**A band gap to order: picking from crystals of space group Pm that contain nitrogen**

The search covers 10 crystals of space group Pm that contain nitrogen, looking for one with a band gap of 0.37 eV, within 0.07 eV. Each candidate is calculated separately with LDA in GPAW. These calculations start from structures that had already been relaxed with PBE.

For each candidate, the table below gives its mean atomic mass, which is known beforehand.

\begin{tabular}{lr}
\hline
candidate & mean atomic mass (u) \\
\hline
GaIn3N4 & 58.78 \\
YAlB2N4 & 24.19 \\
Hf2GeN4 & 69.38 \\
Ga3In4BN8 & 49.46 \\
Al3Ga2InN6 & 34.94 \\
AlGaB2N4 & 21.79 \\
AlInB2N4 & 27.43 \\
AlGa3In2N6 & 45.82 \\
YAlGa2N4 & 38.92 \\
MgPdPt2N3F3 & 61.99 \\
\hline
\end{tabular}

The search is guided by earlier results for crystals of space group Pm that contain nitrogen, in which a higher mean atomic mass usually came with a smaller band gap.

The first candidate is AlGa3In2N6, with a band gap of 0.59 eV.

The result lies above the target. We move to a crystal with a higher mean atomic mass, Ga3In4BN8 (49.46 u), and get 0.33 eV.

This is the crystal the search was looking for, found after two runs.